Finding the strain along [11-20] under uniaxial stress that gives AlCuS2 (P6_3/mmc) a chosen volume per atom

The aim here is a volume per atom of 17.85 Å³ for AlCuS2 (P6_3/mmc), to within 0.02 Å³, by adjusting the strain along [11-20] under uniaxial stress. Each trial is a calculation with MACE-MPA-0+D3(BJ) in MACE 0.3.16. The calculations can only be carried out at a fixed set of settings, namely -1.2, 0, +1.2 and +2.4 %.

A first calculation at 0 % yields 17.98 Å³. The value so far is too high. Since stretching a crystal usually gives it more volume, the next setting to try is −1.2 %, on the side this points to. It gives 17.86 Å³. The target of 17.85 Å³ has now been reached closely enough, and the search finishes after two runs.